**Tuning the mean nearest-neighbour distance of BaPd2TeC (P4mm) by biaxial strain in the (001) plane**

The question was at which biaxial strain in the (001) plane the mean nearest-neighbour distance of BaPd2TeC (P4mm) reaches 2.5057 Å, within 0.0010 Å. We answered it with PBEsol calculations in VASP 6.6.1. Runs were only possible at -3, -2, -1 and 0 %.

Starting at -2 %, we obtained 2.4883 Å.

Because stretching a crystal usually moves its atoms apart and the last result was too low, the next setting followed directly: -1 %. Its run gave 2.4971 Å.

From a linear estimate through the last two runs, the target lay at about 0.0 %. We ran the nearest available setting, 0 %, and got 2.5057 Å.

That result met the target of 2.5057 Å, and no further runs were made.